### Pressure required for a target mean nearest-neighbour distance in CoWP (Pnma)

The pressure at which the mean nearest-neighbour distance of CoWP (Pnma) reaches 2.2353 Å, within 0.0010 Å, is sought by calculations with PBE in GPAW. No settings other than 0, 3, 6 and 12 GPa can be used for runs.

The first run, at 0 GPa, gives 2.2557 Å.
Because pressure usually brings the atoms closer together, and the value so far is too high, the search was moved to 6 GPa. A value of 2.2455 Å was found.
A straight line through the last two runs reaches the target at about 12.0 GPa. The nearest available setting, 12 GPa, gives 2.2360 Å.
With this, 2.2353 Å is reached within the tolerance, and no further setting is tried.